Which biaxial strain in the (001) plane gives TaVRu2 (P4/mmm) the wanted Fermi velocity

For TaVRu2 (P4/mmm), the biaxial strain in the (001) plane is varied until the Fermi velocity comes within 0.04 ×10⁵ m/s of 4.44 ×10⁵ m/s. All runs use r2SCAN in VASP 6.6.1. Calculations can be run at -2.25, -1.5, -0.75 and 0 % and at no other settings.

Starting at 0 % gives a value of 3.69 ×10⁵ m/s. The search began at the end of the range. That first value was too low. So the remaining settings all lie on one side. Next comes -0.75 %, which gives 3.95 ×10⁵ m/s.

A straight line through the last two runs reaches the target at about -2.16 %. The nearest available setting is -2.25 %. It gives 4.42 ×10⁵ m/s. This is within the tolerance of the target. The search ends.